For KSi2BO6 (P2_12_12_1), the question is which pressure brings the mean nearest-neighbour distance to 1.6460 Å, within 0.0008 Å. Runs with PBEsol in the unnamed plane-wave code settle it. Calculations are available only at the following settings: 0, 1.5, 3 and 4.5 GPa.

We begin at 0 GPa and obtain 1.6518 Å.

It helps here to recall that pressure usually brings the atoms closer together. The value obtained so far is too high, so the next run uses 1.5 GPa, on the side this indicates, and yields 1.6461 Å.

This lies within the tolerance of the target, so the search ends after two runs.